Al2Cu (I4/mcm): finding the pressure that gives the wanted density

The question here is which pressure gives Al2Cu (I4/mcm) a density of 4.682 g/cm³, within 0.010 g/cm³. I calculated it with PBEsol in VASP. The only settings available for runs are 0, 2.5, 5 and 7.5 GPa.

Starting at 0 GPa, I get 4.492 g/cm³. The result so far is too low. Since pressure raises the density, I moved to 5 GPa, which gives 4.685 g/cm³. This lies within the tolerance, which ends the search after two runs.